To identify a crystal with a formation energy of -2.6306 eV/atom (tolerance 0.1000 eV/atom) among 10 crystals that contain aluminium, RPBE calculations were run in VASP 6.6.1 for one candidate at a time. The table below gives the volume per atom for each candidate, as obtained in previous calculations.

| candidate | volume per atom (Å³) |
|---|---|
| AlBSbP (P3m1) | 20.202 |
| Ba2TaAlO6 (Fm-3m) | 13.390 |
| Al2Si (P6_222) | 16.139 |
| SrTiAl2O6 (I-42m) | 10.507 |
| TiAlW (P-6m2) | 16.309 |
| ScAlN2 (P4/mmm) | 10.401 |
| BaTiAl2O6 (I-42m) | 11.366 |
| NbAl2 (P6_222) | 17.340 |
| BaAl4 (I4/mmm) | 24.259 |
| Al2Ni (P-3m1) | 14.183 |

Candidates were selected using the trend found earlier for crystals that contain aluminium: a larger volume per atom mostly came with a higher formation energy.

For BaTiAl2O6, the first crystal calculated, the result was -2.4775 eV/atom. The next candidate, SrTiAl2O6, was chosen for its smaller volume per atom of 10.507 Å³, because the previous value was too high. It gave -2.5975 eV/atom. With this result, the crystal that was looked for had been found.